# Matching a required mean nearest-neighbour distance within crystals of space group Pmn2_1

There are 10 crystals of space group Pmn2_1 to choose from, and the goal is a mean nearest-neighbour distance of 2.4258 Å within 0.0300 Å. Candidates are calculated in turn with PET-OMAD-S in UPET.

Here is the mean atomic mass for all candidates, which was known beforehand.

| candidate | mean atomic mass (u) |
|---|---|
| Ru2TeC | 85.4 |
| Li3BiO4 | 36.7 |
| Li3AsO4 | 20.0 |
| MgZnO2 | 30.4 |
| ZrTiSi2 | 48.8 |
| Li3SbO4 | 25.8 |
| FeSeS | 55.6 |
| NiPdGe2 | 77.6 |
| Li3PO4 | 14.5 |
| PtIrSiGe | 122.0 |

For crystals of space group Pmn2_1, earlier results link a higher mean atomic mass to a larger mean nearest-neighbour distance in most cases. This is used to pick the next candidate. The search begins with MgZnO2, which gives 1.9706 Å. Since the value falls short, a candidate with a higher mean atomic mass comes next. That is Ru2TeC (85.4 u), which gives 2.1415 Å. The result is below the target, so I moved to a crystal with a higher mean atomic mass, namely PtIrSiGe at 122.0 u. It gives 2.4375 Å. The value is acceptably close to 2.4258 Å, which makes this crystal the answer.